## Worked example: which of the crystals of space group Cm has the wanted band gap

Exercise: search 11 crystals of space group Cm for a band gap of 2.1 eV. The tolerance is 0.1 eV. We calculate one candidate at a time with PBEsol in GPAW 26.7.0. The geometries used here come from an earlier relaxation with PBE.

Each candidate's mean atomic mass is given below. These values are known before the search begins.

| candidate | mean atomic mass (u) |
|---|---|
| Al3InO6 | 29.2 |
| Si10GePb | 46.7 |
| AlIn2BN4 | 40.4 |
| ScInO3 | 41.6 |
| HfSiGeSnO8 | 43.8 |
| In2TeS | 97.3 |
| ScGaO3 | 32.5 |
| ScAlGaInSe6 | 73.0 |
| ScGaN2 | 35.7 |
| Sc3GaO6 | 30.1 |
| ScAlO3 | 24.0 |

For crystals of space group Cm, earlier results link the mean atomic mass to the band gap. A higher mean atomic mass mostly comes with a smaller band gap. The search follows this trend. First we take ScAlGaInSe6. Its band gap is 0.5 eV. We are below the target. We therefore move to a lower mean atomic mass. The candidate HfSiGeSnO8 has 43.8 u and gives 2.1 eV. The value matches the target within the tolerance. This crystal is the one sought, found after two runs.